The aim is a minimum direct gap of 0.80 eV for WMoTe2SeS (P3m1), within 0.01 eV. The biaxial strain in the (0001) plane required is searched for with r2SCAN in VASP. The geometries were taken from an earlier relaxation with rev-vdW-DF2. No settings other than 0, +0.5, +1 and +1.5 % were considered in the runs.

Starting at 0 %, a value of 0.90 eV is obtained. The first run was made at the extreme setting and gave a value that is too high, so only settings on one side remain. The next run, at +0.5 %, gives 0.85 eV.

From the last two runs, a straight line suggests about +1.00 %. The closest setting available is +1 %, which yields 0.80 eV. With this, the tolerance is satisfied. In total, three runs were made.